Calculations with PBEsol, run in the unnamed plane-wave code, were used to find the biaxial strain in the (0001) plane that brings the in-plane stress of W2Mo (CdI2 type) to 8.226 GPa, allowing a deviation of 0.800 GPa. Calculations for this entry are available only at -1.5, -0.75, +0.75 and +1.5 %.

At -1.5 %, the starting point, the calculation yields -8.007 GPa. The value so far is too low, and since more stretching needs more tensile stress, the next setting to try is -0.75 %, which gives -4.086 GPa. By a linear estimate from the last two runs, the target should lie near +1.61 %. Using the closest available setting, +1.5 %, gives 7.782 GPa. The value is close enough to the target of 8.226 GPa, which ends the search after three runs.

Below, the same runs are set out one per row, following the order in which they were made.

| strain (%) | in-plane stress (GPa) |
|---|---|
| -1.5 | -8.007 |
| -0.75 | -4.086 |
| 1.5 | 7.782 |